### Density of AlGa5N6 (P31m) as a function of biaxial strain in the (0001) plane

We want the biaxial strain in the (0001) plane at which AlGa5N6 (P31m) has a density of 5.373 g/cm³, give or take 0.009 g/cm³. I used PBE in the unnamed plane-wave code to find it. I can only run it at -0.75, 0, +0.75 and +1.5 %.

The first run, at 0 %, gives 5.498 g/cm³. The current value is too high. The relevant fact here is that stretching a crystal usually lowers its density. Following it, the next setting is +0.75 %. That run gives 5.435 g/cm³. The linear estimate from the last two runs is about +1.49 %. I used +1.5 %, the closest setting, and got 5.374 g/cm³. That is within the tolerance, so the search stops here.